# On the biaxial strain in the (100) plane required for a chosen volume per atom in BaZr2PbO6 (Pmm2)

Using GPAW at the PBEsol level, we search for the biaxial strain in the (100) plane at which BaZr2PbO6 (Pmm2) attains a volume per atom of 14.8 Å³, to within 0.1 Å³. The settings considered here are limited to -1.5, 0, +1.5 and +3 %.

The search begins at 0 %, where the value is 14.5 Å³.
The present value is too low. Because stretching a crystal usually gives it more volume, the appropriate next setting is +1.5 %, and this yields 14.8 Å³.
Agreement with 14.8 Å³ is thus achieved within the tolerance, concluding the search after two runs.